Choice of strain along [001] under uniaxial stress for a set maximum zone-centre phonon frequency without LO shift of SiGe3 (C2/m)

This entry seeks the strain along [001] under uniaxial stress at which SiGe3 (C2/m) has a maximum zone-centre phonon frequency without LO shift of 492 cm⁻¹. A deviation of 1 cm⁻¹ is accepted. The runs use Tersoff in LAMMPS. The permitted settings are 0, +1, +2 and +3 %. Runs at other settings are not possible.

Run one is at +2 %. It gives 488 cm⁻¹. This is too low. One run does not show which way to go. A second run at 0 % gives 496 cm⁻¹. Drawing a straight line through the last two results gives about +1.0 %. The closest setting available is +1 %. It yields 492 cm⁻¹. This value counts as a match for the target of 492 cm⁻¹. The search ends here.